Tuning the transverse strain of Al10CuPt4 (I4/mmm) by strain along [110] under uniaxial stress

This search varies the strain along [110] under uniaxial stress for Al10CuPt4 (I4/mmm). The target is a transverse strain of 1.1 %, give or take 0.1 %. The calculations use SevenNet-l3i5 in SevenNet. Calculations can be done for -2.4, -1.2, +1.2 and +2.4 % and for no other setting.

A run at +2.4 % comes first. It gives -1.1 %. So far the result is too low. Since a crystal that is stretched in one direction usually shrinks across it, the next run uses -1.2 %. The result is 0.6 %. Drawing a straight line through the last two results gives about -2.3 %. The nearest setting we can use is -2.4 %. There the value is 1.1 %. This is within the tolerance of the target, 1.1 %. The search ends here, after three runs.